**Finding the strain along [0001] under uniaxial stress that gives Al6CoCu2Ag (P3m1) a chosen volume per atom**

At which strain along [0001] under uniaxial stress does the volume per atom of Al6CoCu2Ag (P3m1) reach 15.30 Å³, within 0.01 Å³? Calculations with SevenNet-l3i5 in SevenNet 0.13.0 answer this. For this question the available settings are -1.6, -0.8, 0, +0.8 and +1.6 %. No other values can be computed.

Starting at 0 %, the calculation gives 15.40 Å³. Here the value is too high, and stretching a crystal usually gives it more volume. This points to −1.6 % as the next setting, which yields 15.30 Å³. The target, 15.30 Å³, is reached within the tolerance, so the search ends.